# Search over strain along [010] under uniaxial stress for a target mean nearest-neighbour distance in Al2InAuP4 (Pmm2)

We search for the strain along [010] under uniaxial stress at which the mean nearest-neighbour distance of Al2InAuP4 (Pmm2) reaches 2.3937 Å within 0.0004 Å, using MACE-MPA-0 calculations in MACE 0.3.16. The available settings are limited to -2.4, -1.6, -0.8 and 0 %.

We start at 0 % and obtain 2.4021 Å. We know that stretching a crystal usually moves its atoms apart. As the present value is too high, the search continues with -0.8 % and obtains 2.3994 Å. From a straight line through the two most recent runs, the target lies at roughly -2.49 %. At -2.4 %, the closest available setting, we find 2.3937 Å. This value is within the tolerance, which ends the search.

The following table collects every run from this section, in the order of execution.

```
strain (%)  mean nearest-neighbour distance (Å)
0                                        2.4021
-0.8                                     2.3994
-2.4                                     2.3937
```